Problem: at which shear strain between [11-20] and [1-100] does the band gap of GaSe (R3m) reach 2.403 eV, within 0.010 eV? We answer this with evGW@r2SCAN calculations in VASP 6.6.1. Structural relaxation was not part of these runs: it had been done before with HSE06+D3. Calculations are available only at the following settings: 0, +1.5, +3 and +4.5 %.

The first run, at 0 %, gives 2.435 eV. Our first choice was an extreme setting, and it produced a value that is too high. Only one side of the range is left to search. Running +3 % gives 2.305 eV.

With the target between the values for 0 % and +3 %, we choose +1.5 % in between and find 2.373 eV. Here the search ends without success. The results for 0 % and +1.5 %, two neighbouring settings, bracket the target of 2.403 eV, and neither is close enough. We report +1.5 % as the closest, with 2.373 eV. A straight line between the two would reach the target at about +0.8 %.